The task for Na3Sb (P6_3/mmc) is to find the biaxial strain in the (11-20) plane that brings its maximum zone-centre phonon frequency without LO shift to 177.3 cm⁻¹, within 0.5 cm⁻¹, using SevenNet-l3i5 calculations in SevenNet 0.13.0. Only -2.4, -1.2, 0, +1.2 and +2.4 % are available as settings for the runs.

A first run is made at 0 % and gives 181.3 cm⁻¹.

Above target so far. To find out which way to go, the next run is at +2.4 % and gives 175.8 cm⁻¹.

From the last two runs, a linear estimate gives roughly +1.7 %. The closest setting that can be run is +1.2 %, and it yields 177.0 cm⁻¹.

That is within tolerance, so the search stops here.